Calculations with PBEsol in VASP 6.6.1 are used to determine the biaxial strain in the (001) plane at which VMo3C2 (Pc) attains a volume per atom of 11.562 Å³, to within 0.030 Å³. It should be kept in mind that the available settings are restricted to -2, -1, 0, +1 and +2 %, and no calculation can be performed between or beyond them.

Starting at +2 %, one obtains 12.110 Å³.

It is known that stretching a crystal usually gives it more volume. With the current value too high, this fixes the side on which the search must continue, and the run with 0 % returned 11.825 Å³.

A straight line through the last two runs reaches the target at about -1.8 %. The nearest available setting is -2 %, which gives 11.555 Å³.

With this value inside the tolerance, the search comes to an end.